We want the biaxial strain in the (001) plane at which the volume per atom of BaWO4 (I4_1/a) comes to 16.75 Å³, give or take 0.02 Å³. Calculations with r2SCAN in VASP should tell us. We can run the calculations at -2.25, -1.5, -0.75 and 0 % and at no other settings.

Starting point: -2.25 %, which gives 16.50 Å³. So far the result is too low. We know that stretching a crystal usually gives it more volume, so that points to -1.5 % as the next setting. It gives 16.62 Å³. From the last two runs, a linear estimate lands at about -0.69 %. The closest setting we can use is -0.75 %. Result: 16.74 Å³. The search ends here, since this is within the tolerance. Total: three runs.